In this exercise we ask at which biaxial strain in the (0001) plane the longitudinal speed of sound of ZnGeN2 (R-3m) reaches 6.863 km/s, within 0.020 km/s. We answer it with PBEsol calculations in Quantum ESPRESSO. The available settings are limited to -1, -0.5, 0, +0.5 and +1 %.

Our first try is at -0.5 %, and it comes out at 7.058 km/s. The value is above the target, but a single run does not show the direction. A second run at 0 % gives 6.959 km/s. The last two runs define a straight line that meets the target at around +0.48 %. At +0.5 %, the closest setting, we get 6.856 km/s. This is within the tolerance, so the search ends here.